The task is to find, among 12 crystals of space group Fd-3m, a crystal whose transverse speed of sound is 2.71 km/s, to within 0.06 km/s. Each candidate is calculated in turn with PET-MAD-S 1.6 in UPET 0.3.1.

For each candidate we already know the mean atomic mass, as the following table shows.

```json
[
  {"candidate": "Nb", "mean atomic mass (u)": 92.9},
  {"candidate": "TiS2", "mean atomic mass (u)": 37.3},
  {"candidate": "WS2", "mean atomic mass (u)": 82.7},
  {"candidate": "SrSnSe2", "mean atomic mass (u)": 91.1},
  {"candidate": "HfS2", "mean atomic mass (u)": 80.9},
  {"candidate": "Al3S4", "mean atomic mass (u)": 29.9},
  {"candidate": "SnS2", "mean atomic mass (u)": 60.9},
  {"candidate": "SnSe2", "mean atomic mass (u)": 92.2},
  {"candidate": "Pb2SeS", "mean atomic mass (u)": 131.4},
  {"candidate": "Al3Te4", "mean atomic mass (u)": 84.5},
  {"candidate": "V2Pb2O7", "mean atomic mass (u)": 57.1},
  {"candidate": "TaNbC2", "mean atomic mass (u)": 74.5}
]
```

For crystals of space group Fd-3m, a higher mean atomic mass has mostly gone together with a lower transverse speed of sound in earlier results. We use this to decide which candidate to try.

1. We begin with WS2. Its transverse speed of sound comes out as 2.15 km/s.
2. That is too low, so the next candidate should have a lower mean atomic mass: V2Pb2O7, at 57.1 u. It gives 2.75 km/s.

This crystal therefore meets the target, and the search stops after two runs.